To find the strain along [001] under uniaxial stress at which MgSiSnO5 (Amm2) has a minimum direct gap of 4.276 eV (within 0.006 eV), calculations were run with HSE06 using the unnamed code. Structural relaxation was done beforehand with r2SCAN, and the values here were calculated on those structures. Calculations exist at 0, +0.8, +1.6 and +2.4 %. Settings in between were not run.

At +2.4 %, the first calculation gives 4.264 eV. The search started at one end of the available settings. That first value is too low, so the remaining candidates all lie on one side, and +0.8 % comes next. Its result is 4.320 eV. The target lies between the results at +0.8 % and +2.4 %, so the next run is at +1.6 %, between the two. It gives 4.293 eV. No available setting gives a result close enough to 4.276 eV. The target lies between the results of two neighbouring settings, +1.6 % and +2.4 %, and neither is within the tolerance. +2.4 % comes closest, with 4.264 eV. On a straight line between the two results, the target falls at about +2.07 %.